### Determination of the biaxial strain in the (110) plane at which MgZnCu6 (P4/mmm) attains a target in-plane stress

For MgZnCu6 (P4/mmm), the biaxial strain in the (110) plane giving an in-plane stress of -3.9 GPa, with a tolerance of 0.4 GPa, was searched for. The calculations were carried out at the r2SCAN level using VASP 6.6.1. Runs are available at -1.6, -0.8, +0.8 and +1.6 % only.

Initially, +1.6 % was used, and 3.5 GPa was obtained. So far the result is too high. It is known that more stretching needs more tensile stress. Accordingly, +0.8 % is chosen as the next setting, and 1.7 GPa is obtained.

A straight line through the last two runs reaches the target at about -1.69 %. The nearest available setting, -1.6 %, was used next and gave -3.9 GPa. The target of -3.9 GPa is thus met within the tolerance, and the search is ended after three runs.

The runs are summarized below in chronological order.

| strain (%) | in-plane stress (GPa) |
|---|---|
| 1.6 | 3.5 |
| 0.8 | 1.7 |
| -1.6 | -3.9 |